Here is our question. Which of 9 crystals with the rock-salt structure has a minimum direct gap of 5.70 eV, within 0.10 eV? We calculate the minimum direct gap for one candidate at a time, using AM05 in VASP.

Here is a table of the mean nearest-neighbour distance for all candidates. The values come from earlier calculations.

| candidate | mean nearest-neighbour distance (Å) |
|---|---|
| KCl | 3.18 |
| AlN | 2.02 |
| TlBr | 3.33 |
| TlCl | 3.21 |
| CaS | 2.83 |
| SrS | 3.00 |
| TlF | 2.79 |
| NaBr | 3.00 |
| TlI | 3.50 |

We can use earlier results for crystals with the rock-salt structure. In these, a larger mean nearest-neighbour distance usually comes with a smaller minimum direct gap. So the mean nearest-neighbour distance helps us choose. Let us begin with SrS. Its minimum direct gap is 2.86 eV. The value lies below the target. The next candidate should have a smaller mean nearest-neighbour distance. AlN has 2.02 Å, and it gives 5.71 eV. This crystal fits. The search is over.